# Matching a wanted surface energy within a set of films that contain palladium

Target: a surface energy of 1.3 J/m², with a tolerance of 0.1 J/m². Candidates: 8 films that contain palladium. Each is calculated in turn with LDA in the unnamed plane-wave code. The candidates and their mean nearest-neighbour distance, as found in earlier calculations, are these:

```
candidate        crystal structure    film  mean nearest-neighbour distance (Å)
NiPdSi2(010)                P2_1/m   8.4 Å                                2.262
Pd2Si(10-10)                 P-62m  11.1 Å                                2.388
LaPd2As2(100)               I4/mmm   8.5 Å                                2.579
NiPdGe2(010)                Pmc2_1  17.8 Å                                2.369
Co2Ni2Pd(110)                 I4mm   3.5 Å                                2.321
PdPtSi2(010)                Pmc2_1  11.9 Å                                2.378
Co3Pd2PtO6(100)               C2/m  12.7 Å                                1.844
ThPd2Si2(100)               I4/mmm   8.4 Å                                2.516
```

For films that contain palladium, earlier results show that the surface energy is mostly lower where the mean nearest-neighbour distance is larger. We let this guide the search. First up is Co2Ni2Pd(110), which gives 2.6 J/m². The last value is too high. A larger mean nearest-neighbour distance points to LaPd2As2(100), at 2.579 Å, which gives 1.3 J/m². The value is within the tolerance, so the search ends with this crystal after two runs.